The aim of this numerical experiment is to find the pressure at which the density of AgAu4Pd (P-6m2) reaches 16.792 g/cm³, within 0.060 g/cm³, using EAM calculations in LAMMPS. Only the settings 0, 3, 6, 9 and 12 GPa are admissible in the runs, which means that the search proceeds over these values alone.

The first run, at 12 GPa, gives 17.617 g/cm³. As the current result is too high and pressure raises the density, the search continues on the side this indicates, with 6 GPa. That run gives 17.057 g/cm³. Drawing a straight line through the two most recent results, we estimate that the target is reached near 3.2 GPa. We therefore run at 3 GPa, the closest available setting, and obtain 16.760 g/cm³. The target of 16.792 g/cm³ is thus met within the tolerance, which concludes the search.